Calculations with PBEsol in Quantum ESPRESSO are used to find the strain along [010] under uniaxial stress at which the mean nearest-neighbour distance of Zn4TeSe2S (Cm) comes to 2.4017 Å, allowing a deviation of 0.0007 Å. Calculations can be performed only at the following settings: -2.4, -1.2, 0, +1.2 and +2.4 %.

The search begins at 0 %, where the value obtained is 2.3984 Å.

At this stage the result is too low. It is known that stretching a crystal usually moves its atoms apart, and the search therefore moves to +1.2 %, where the value is 2.4017 Å. This result agrees with the target of 2.4017 Å within the tolerance, and the search ends after two runs.